**Picking one of the films with (10-10) faces by its surface energy**

Which of these 10 films with (10-10) faces has a surface energy of 1.62 J/m², within 0.05 J/m²? To answer that, the candidates were calculated one at a time with PBEsol in GPAW. Previous calculations provide the mean nearest-neighbour distance of all candidates, as follows:

| candidate | crystal structure | film | mean nearest-neighbour distance (Å) |
|---|---|---|---|
| GeTe(10-10) | NiAs type | 11.0 Å | 2.866 |
| CaGe2(10-10) | P6_3mc | 3.5 Å | 2.621 |
| Pb3SeS2(10-10) | P-3m1 | 11.0 Å | 2.764 |
| MoP(10-10) | NiAs type | 5.5 Å | 2.397 |
| InAg3(10-10) | P-3m1 | 7.8 Å | 2.827 |
| ZnCu(10-10) | R-3m | 4.5 Å | 2.444 |
| AlP(10-10) | NiAs type | 9.3 Å | 2.485 |
| Al3Cu(10-10) | P-3m1 | 4.8 Å | 2.554 |
| In3Ni2(10-10) | P-3m1 | 11.3 Å | 2.570 |
| K2HgAs(10-10) | P6_3/mmc | 4.5 Å | 2.895 |

Among films with (10-10) faces, a larger mean nearest-neighbour distance has mostly gone with a lower surface energy in earlier results. I used that to guide the choice. I started with Al3Cu(10-10), which gives 0.77 J/m². Too low, so the next choice is a crystal whose mean nearest-neighbour distance is smaller. That is MoP(10-10), at 2.397 Å, and it comes out at 1.81 J/m². The last two results, joined by a straight line, reach the target at a mean nearest-neighbour distance near 2.426 Å. ZnCu(10-10) is the nearest remaining candidate, at 2.444 Å, and comes out at 1.32 J/m². So the search ends here with no hit. It is worth seeing how that conclusion is reached. The results and the guiding rule together say the wanted crystal should have a mean nearest-neighbour distance between 2.397 Å and 2.444 Å, and when I checked the candidates we had not run yet, none of them fell between those values. The closest result was MoP(10-10)'s, at 1.81 J/m².